**Finding the pressure at which Co4RuSi10 (C2/m) reaches a target mean nearest-neighbour distance**

At which pressure does the mean nearest-neighbour distance of Co4RuSi10 (C2/m) reach 2.277 Å, within 0.002 Å? This question is answered by calculations with WC in SIESTA 5.4.2. Only the settings 0, 2, 4 and 8 GPa can be used in the calculations.

The run at 0 GPa serves as a starting point and gives 2.295 Å. Because the current value is too high and pressure usually brings the atoms closer together, the setting is moved accordingly. The run at 2 GPa gives 2.286 Å.

A linear estimate from the last two runs places the target near 4.0 GPa. We therefore run at 4 GPa, the closest setting available, and obtain 2.277 Å. Since this is within the tolerance, the search is complete.

For reference, the following table summarises every run in the sequence in which it was performed.

```
pressure (GPa)  mean nearest-neighbour distance (Å)
0                                             2.295
2                                             2.286
4                                             2.277
```